This search asks which pressure gives AlAuTeSe (Pmm2) a density of 7.857 g/cm³, to within 0.050 g/cm³. Each step is a vdW-DF-C09 calculation in SIESTA 5.4.2. Only the settings 0, 2, 4, 6 and 8 GPa are available for calculation.

A first calculation at 0 GPa yields 7.366 g/cm³. The current value is too low. It is known that pressure raises the density, so the search shifts to 4 GPa and finds 8.019 g/cm³. The results at 0 GPa and 4 GPa enclose the target. At 2 GPa, between the two, the value is 7.749 g/cm³. The search ends without a match. Settings 2 GPa and 4 GPa sit next to each other and their results enclose the target of 7.857 g/cm³, but each falls outside the tolerance. The best available is 2 GPa, giving 7.749 g/cm³. Interpolating linearly between the two puts the target at roughly 2.8 GPa.